Screening crystals of space group P-3m1 that contain sulfur for a target elastic constant C12

Calculations with PBE+D3(BJ) in GPAW 26.7.0 are used to identify which of 10 crystals of space group P-3m1 that contain sulfur has an elastic constant C12 of 49 GPa, within 1 GPa. The candidates are treated one at a time. The following table lists the mean nearest-neighbour distance of the candidates, taken from earlier calculations.

| candidate | mean nearest-neighbour distance (Å) |
|---|---|
| ZrSeS | 2.618 |
| Hf2Se3S | 2.626 |
| PtSn2S6 | 2.517 |
| In2SeS | 2.592 |
| ZrSnS4 | 2.566 |
| GeSeS | 2.493 |
| Al2S3 | 2.359 |
| ZrHfS4 | 2.548 |
| HfTiS4 | 2.481 |
| GaInSeS | 2.512 |

The choice is guided by earlier results for crystals of space group P-3m1 that contain sulfur, in which those with a larger mean nearest-neighbour distance mostly have a lower elastic constant C12.

For Hf2Se3S, the first candidate, the calculated elastic constant C12 is 24 GPa.

Since the value is too low, a candidate with a smaller mean nearest-neighbour distance follows, namely HfTiS4 with 2.481 Å. The calculation gives 28 GPa.

As the value falls short of the target, the next candidate is chosen with a smaller mean nearest-neighbour distance. This is Al2S3 (2.359 Å), which yields 48 GPa.

This identifies the crystal sought, after three runs.